Which of 8 crystals of space group P4/mmm that contain fluorine has a bulk modulus of 29.11 GPa, within 3.00 GPa? Candidates are calculated one by one, using PBEsol in GPAW. The table below lists the mean nearest-neighbour distance of every candidate, as obtained in earlier calculations.

| candidate | mean nearest-neighbour distance (Å) |
|---|---|
| Cs2CuSbF6 | 2.328 |
| AlPbS2F | 2.319 |
| Tl2BrF | 3.101 |
| BaAlS2F | 2.395 |
| TaSF2 | 2.104 |
| CaHgF4 | 2.364 |
| HfTeF2 | 2.234 |
| CsGeI2F | 2.835 |

Among crystals of space group P4/mmm that contain fluorine, a larger mean nearest-neighbour distance has generally gone with a lower bulk modulus in earlier results, and the search is steered accordingly. First candidate: AlPbS2F, giving a bulk modulus of 93.92 GPa. The value exceeds the target. We therefore moved to CsGeI2F, whose mean nearest-neighbour distance is larger at 2.835 Å, and obtained 28.87 GPa. This crystal fits the target, and the search stops here.